# Finding the share of Cu replaced by Ag that gives Co3Cu3Sn2 (Pmm2) the wanted lattice parameter a

The question for Co3Cu3Sn2 (Pmm2) is at which share of Cu replaced by Ag its lattice parameter a reaches 4.51 Å, within 0.01 Å. I am answering it with PBEsol calculations in VASP. Runs are possible only at 0, 33.3, 66.7 and 100 %, so the answer has to come from these settings.

I started at 33.3 %, which gives 4.32 Å. The result lies below the target. To find out which way to go, I added a run at 0 %, with a result of 4.24 Å. The last step went the wrong way. The next run, at 66.7 % on the opposite side, gives 4.40 Å. The last step went the right way but not far enough, so I moved on to 100 %, which gives 4.51 Å. This result lies within the tolerance, and I ended the search at this point.